## Search over strain along [001] under uniaxial stress for a chosen density of CaWO4 (I4_1/a)

The question is which strain along [001] under uniaxial stress brings the density of CaWO4 (I4_1/a) to 6.29 g/cm³, within 0.01 g/cm³. Each run uses PBEsol in Quantum ESPRESSO. Only the settings -3, -1.5, 0, +1.5 and +3 % are available for runs.

Starting at 0 % gives 6.24 g/cm³.

So far the result is too low, and stretching a crystal usually lowers its density. The search therefore moves to -3 %: 6.34 g/cm³.

The last two runs, joined by a straight line, point to about -1.5 %. -1.5 % is the closest available and gives 6.29 g/cm³.

This is within tolerance of the target, 6.29 g/cm³, and the search ends after three runs.